The question here is which share of P replaced by Sb gives InP (wurtzite) a lattice parameter a of 4.166 Å, within 0.005 Å, and we settled it with HSE06 calculations in the unnamed plane-wave code. Calculations are available only at 0, 5.56, 12.5 and 25 %, so the answer is limited to these settings.

The search began at 12.5 %, where the value is 4.222 Å. This is too high, and since one run does not show which way to go, we made a second run at 25 %, which gives 4.275 Å. That step went the wrong way, so we moved to 0 %, on the other side, which gives 4.168 Å. With this the target of 4.166 Å is met within the tolerance, and the search is complete.